Using GPAW with PBEsol, we vary the pressure for ZrSnPb2O6 (Fm-3m) until its volume per atom comes to 13.57 Å³, within 0.03 Å³. Runs are possible only at 0, 2.5, 5 and 7.5 GPa, so the answer is limited to these settings.

We start at 0 GPa and obtain 13.76 Å³.

Setting 5 GPa is tried next and gives 13.38 Å³. The choice follows from the last result being too high, since pressure lowers the volume per atom.

Drawing a straight line through the last two points gives about 2.5 GPa. The nearest setting we can use, 2.5 GPa, yields 13.57 Å³.

That meets the target of 13.57 Å³ within the tolerance. The search ends after three runs.